## Pressure as a control of the density in LaScO3 (P3m1)

This section locates, by PBE calculations in VASP, the pressure for which the density of LaScO3 (P3m1) equals 5.63 g/cm³ within 0.02 g/cm³. Calculations are available only at 0, 2, 4 and 8 GPa.

We begin at 0 GPa, which gives 5.43 g/cm³.

It is known that pressure raises the density. As the result was too low, the search moved to 4 GPa and obtained 5.63 g/cm³. The result meets the target of 5.63 g/cm³ within the tolerance, ending the search after two runs.